### Locating a wanted elastic constant C11 among crystals that contain sodium

The task is to find which of 10 crystals that contain sodium has an elastic constant C11 of 25 GPa, to within 2 GPa. Calculations with PBE in VASP 6.6.1 give the elastic constant C11 of one candidate at a time. Earlier calculations supply the formation energy for all candidates, and the table below lists them.

\begin{tabular}{lrr}
\hline
candidate & structure & formation energy (eV/atom) \\
\hline
Na8SeS3 & Pm-3m & -1.07 \\
Na2LiInP2 & P-4m2 & -0.48 \\
KNaAu2 & P4/mmm & -0.26 \\
Na6IBrO2 & P4/mmm & -1.36 \\
NaBr & CsCl type & -1.50 \\
Na2HCl & R-3m & -0.97 \\
NaLaPI & P4/mmm & -1.24 \\
K2NaCrF6 & Fm-3m & -2.84 \\
Na4MgTe2Br2 & I4/mmm & -1.10 \\
NaAgBrCl & R3m & -1.07 \\
\hline
\end{tabular}

Earlier results indicate that, within crystals that contain sodium, the elastic constant C11 is mostly lower where the formation energy is higher. This trend guides the selection.

For the first candidate, Na8SeS3, the calculation gives 51 GPa. To bring the result down, the next candidate is KNaAu2, whose formation energy of −0.26 eV/atom is higher. It gives 25 GPa. The search therefore ends with this crystal, after two runs.